For AlGa2B3N6 (R3) I look for the pressure that brings the minimum direct gap to 2.6 eV, give or take 0.1 eV, using HSE06@PBE in GPAW. Before these calculations I had relaxed all crystal structures with rev-vdW-DF2. Runs are possible at 0, 1.5, 3 and 6 GPa only, so I have to work with those points.

At 0 GPa the first run gives 3.5 eV. My first run was at one end of the range of settings, and its value came out too high. That leaves only settings on one side, so I ran 3 GPa next. It gives 3.0 eV. Taking the last two points as a straight line puts the target at roughly 5.4 GPa, so I go to 6 GPa, the nearest setting. It gives 2.6 eV. Close enough to 2.6 eV. I stop the search after three runs.